I searched for the biaxial strain in the (001) plane that gives TiTa5Si3C3 (Cm) a mean nearest-neighbour distance of 2.2289 Å, accepting a deviation of 0.0009 Å. All runs used PBEsol with the unnamed code. Runs are possible at -2.25, -1.5, -0.75 and 0 % and at no other settings.

At -0.75 %, the calculation gives 2.2313 Å. Because stretching a crystal usually moves its atoms apart, and the current value is too high, the appropriate next step is -2.25 %. The run there gives 2.2224 Å. Linearly, the target would be reached at about -1.15 %. The nearest setting available is -1.5 %, and it yields 2.2269 Å. The target of 2.2289 Å falls between the results obtained at the neighbouring settings -1.5 % and -0.75 %. Neither is within the tolerance, so no setting is found. The closest result is the one for -1.5 %, namely 2.2269 Å. A linear estimate between the two points gives about -1.16 %.